Finding the strain along [100] under uniaxial stress that gives ZnPd (P4/mmm) a target volume per atom

For ZnPd (P4/mmm), find the strain along [100] under uniaxial stress that gives a volume per atom of 13.690 Å³, to within 0.008 Å³. You compute each setting with PBEsol in VASP. Only the settings -2, -1, 0, +1 and +2 % are available for runs.

You start at 0 % and obtain 13.735 Å³.

The current value is too high. From physics we know that stretching a crystal usually gives it more volume, so -2 % is the sensible next choice. It yields 13.654 Å³.

The last two runs, joined by a straight line, suggest about -1.1 %. The closest available choice is -1 %, and it yields 13.695 Å³.

That meets the target within the tolerance. The search ends here, after three runs.